Goal: among 8 crystals of space group P3m1, one with a Fermi velocity of 6.25 ×10⁵ m/s, within 0.20 ×10⁵ m/s. Candidates run one by one with revTPSS in VASP. Relaxation of the structures was done earlier, with PBEsol. Mean atomic mass is known for all candidates and listed here:

```
candidate  mean atomic mass (u)
Ni2PCl                    45.95
Ni2PF                     41.84
PdPtBiSb                 158.06
Ni2PBr                    57.07
AlCoCu2                   53.25
Ni2PI                     68.81
AlCoIr2                  117.59
PdPtSbAs                 124.55
```

In earlier results for crystals of space group P3m1, the Fermi velocity is mostly higher when the mean atomic mass is higher. This is used to pick candidates.

Beginning with AlCoIr2, the result is 2.74 ×10⁵ m/s.

The result is too low, so PdPtBiSb follows, its mean atomic mass higher at 158.06 u. Result 7.27 ×10⁵ m/s.

The result is too high, so PdPtSbAs follows, its mean atomic mass lower at 124.55 u. Result 6.25 ×10⁵ m/s.

That meets the target. The search ends with this crystal after three runs.